The task: among 12 crystals of space group Immm, find one with a density of 4.581 g/cm³, give or take 0.200 g/cm³. Each candidate is calculated separately with PBEsol, using VASP.

Each candidate's mean atomic mass is known in advance and listed here.

```
candidate  mean atomic mass (u)
CaZnCd2F8                 40.19
Zr2Nb3CN4                 52.92
MgCd2S3                   57.55
Zr2Ti3N5                  39.61
Mg2CuO3                   26.69
FeCoNi5Pt                 75.42
ZrNbB4                    37.90
Hf2Nb3CN4                 70.37
Y2Al3N5                   32.88
Zr2VC3                    44.90
Ti3Mo2N5                  40.55
Ti2Nb3CN4                 44.25
```

For crystals of space group Immm, earlier results show the mean atomic mass and the density mostly rising together, so a higher mean atomic mass suggests a higher density. That guides our choice.

First up is Ti3Mo2N5, with a result of 7.052 g/cm³. Since the result exceeds the target, the next candidate has a lower mean atomic mass. This is Mg2CuO3 (26.69 u), which gives 4.447 g/cm³. That matches the target of 4.581 g/cm³, so the search ends with this crystal.